The aim is to find, among 11 crystals that contain lanthanum, a crystal whose transverse speed of sound is 2.441 km/s within 0.050 km/s. We use PET-OMat-S in UPET and calculate one candidate at a time.

Earlier calculations give the mean nearest-neighbour distance for every candidate, as listed here.

```
candidate    structure  mean nearest-neighbour distance (Å)
LaZn2GaAs       P4/nmm                               2.6846
La2CrFeO6        Fm-3m                               2.1316
Li2La2Si2Pb     Cmc2_1                               2.7933
LaYRh2As2         Pmm2                               2.6679
LaAl         CsCl type                               3.2928
Cs3LaLu2S6        C2/m                               2.9284
LaRhSn3           I4mm                               2.7640
LaInN2          P4/mmm                               2.4875
La2ScTiO6           Pm                               2.0622
LaCoNiGe2       P4/mmm                               2.5477
La2MnCoO6        Fm-3m                               2.0815
```

In earlier results for crystals that contain lanthanum, a larger mean nearest-neighbour distance usually came with a lower transverse speed of sound. The search makes use of this. First we calculate La2MnCoO6 and obtain 2.976 km/s. This is too high, so we go to a crystal with a larger mean nearest-neighbour distance: LaInN2, whose mean nearest-neighbour distance is 2.4875 Å. It gives 2.859 km/s. Too high, so we pick a larger mean nearest-neighbour distance. For Li2La2Si2Pb, with 2.7933 Å, we get 2.442 km/s. This is the crystal we were after, which ends the search after three runs.